Calculations with LDA in VASP are used to find out at which biaxial strain in the (110) plane the density of Ba2TiSnO6 (P4/mmm) equals 6.888 g/cm³, to within 0.020 g/cm³. No run can be made at settings other than -3, -2, -1 and 0 %.

The starting point is 0 %, and the result there is 6.828 g/cm³. So far the value is too low. It is known that stretching a crystal usually lowers its density, and this points to -2 % as the next setting. The run there returns 7.018 g/cm³. A straight line through the last two runs reaches the target at about -0.6 %. The nearest available setting is -1 %, which gives 6.922 g/cm³. The target of 6.888 g/cm³ lies between the results for -1 % and 0 %, which are neighbouring settings, but neither result is within the tolerance. The closest is -1 %, with 6.922 g/cm³. A straight line between the two results reaches the target at about -0.6 %.

All of the runs from the steps above are collected here in the order they were carried out.

| strain (%) | density (g/cm³) |
|---|---|
| 0 | 6.828 |
| -2 | 7.018 |
| -1 | 6.922 |